In this exercise, the strain along [100] under uniaxial stress is varied until the volume per atom of KSc2AgO4 (C2/m) equals 13.07 Å³ within 0.02 Å³. The values are calculated with PBEsol using GPAW. The search is restricted to the settings at which runs can be performed, namely -3, -1.5, 0, +1.5 and +3 %.

A first calculation at 0 % gives a value of 13.14 Å³.

As the value found so far is too high and stretching a crystal usually gives it more volume, the search continues with -3 %. The result at this setting is 12.94 Å³.

A linear estimate from the last two results places the target near -1.0 %. We therefore run at -1.5 %, the nearest setting available, and obtain 13.02 Å³.

The settings -1.5 % and 0 % are neighbours, and their results bracket the target of 13.07 Å³. Neither result, however, lies within the tolerance. The closer of the two is -1.5 %, with 13.02 Å³. A straight line between the two results reaches the target at about -0.9 %.